**Which pressure gives Ir (fcc) the wanted elastic constant C44**

To find the pressure that gives Ir (fcc) an elastic constant C44 of 306.46 GPa within 2.00 GPa, I ran PBEsol calculations in Quantum ESPRESSO. Runs are possible only at 0, 4, 8 and 12 GPa.

The first setting is 0 GPa. The result is 284.96 GPa. With the first run at the limit of the range giving a value that was too low, every remaining setting lies on one side of it. Next in line was 8 GPa, which gave 307.59 GPa. That is close enough to 306.46 GPa, so no further runs are needed.